**Searching crystals with the rock-salt structure for a chosen elastic constant C44**

Using MACE-MPA-0 in MACE 0.3.16, we will calculate the elastic constant C44 of 8 crystals with the rock-salt structure one by one until we find one at 42.5 GPa, allowing a deviation of 6.0 GPa. From earlier calculations we already know the mean nearest-neighbour distance of each candidate. The table lists them.

| candidate | mean nearest-neighbour distance (Å) |
|---|---|
| InS | 2.8262 |
| PrP | 2.9736 |
| GaN | 2.1322 |
| TiGe | 2.5697 |
| TiC | 2.1662 |
| TiSi | 2.5254 |
| NbP | 2.4768 |
| EuTe | 3.2630 |

Among crystals with the rock-salt structure, those with a larger mean nearest-neighbour distance have mostly shown a lower elastic constant C44 in earlier results. That rule guides the choice here.

We begin with InS. Its calculated elastic constant C44 is 12.5 GPa.

This is too low, so a crystal with a smaller mean nearest-neighbour distance is taken next: TiGe, with 2.5697 Å. It gives 17.7 GPa.

That falls short, so the next candidate is NbP, with a smaller mean nearest-neighbour distance of 2.4768 Å. Its result is 40.8 GPa.

This is the crystal we were looking for, so the search is finished.